Our aim was to locate the biaxial strain in its plane at which W3Se2S4 (single layer) has a band gap of 2.148 eV, allowing a deviation of 0.050 eV, and we did this through a series of HSE06 calculations in VASP 6.6.1. Structural relaxation had already been carried out with PBEsol before these values were calculated. Only the settings 0, +1.5, +3 and +4.5 % were available for runs, and no values between them have been computed.

We began at 0 % and obtained 2.416 eV.

Since the first result was too high and had come from a setting at the edge of the range, every remaining candidate lay on a single side of it. The search moved to +1.5 %, and this run gave 2.181 eV. Since this is within the tolerance, the search was complete.